This section seeks the pressure that brings the lattice parameter a of Si3GeC6 (R3m) to 2.7812 Å, within 0.0020 Å. The calculations are done with rev-vdW-DF2 in VASP. Only the settings 0, 2, 4 and 8 GPa were available for the runs.

At 0 GPa, the first run yields 2.8161 Å. It is known that pressure usually shortens the lattice parameters. With the present value too high, the next run therefore uses 4 GPa, which yields 2.7960 Å. According to a linear estimate from the last two runs, the target lies near 6.9 GPa. The closest available setting, 8 GPa, gives 2.7808 Å. The run at 8 GPa, with 2.7808 Å, meets the target of 2.7812 Å. In all, three runs were needed.